For Li2Se (antifluorite) we seek the biaxial strain in the (111) plane that brings its in-plane stress to 1.5 GPa, allowing a tolerance of 0.2 GPa. The calculations are run with PBEsol in GPAW. The calculations can be carried out only at the following settings: -2, -1, +1 and +2 %.

A first calculation at +1 % yields 0.8 GPa.

Our value is too low at this stage. Since more stretching needs more tensile stress, the next setting to try is +2 %, and it gives 1.5 GPa. That result is close enough to the target of 1.5 GPa, and the search ends after two runs.